This memo records a search for the thickness of a film with (101) faces at which TiAl (P4/mmm) has a mean nearest-neighbour distance of 2.759 Å, within 0.001 Å, using r2SCAN in VASP. Runs are available only at the following settings: 4.6, 6.9, 9.2 and 11.5 Å.

At 6.9 Å, the first result is 2.767 Å. Since the result exceeds the target and a single point gives no direction, a probe at 9.2 Å follows. It returns 2.773 Å. The step increased the deviation. Going the other way, to 4.6 Å, gives 2.760 Å. This is within tolerance of the target, and the search ends.

The table below lists every run described above, in order of execution.

| thickness (Å) | mean nearest-neighbour distance (Å) |
|---|---|
| 6.9 | 2.767 |
| 9.2 | 2.773 |
| 4.6 | 2.760 |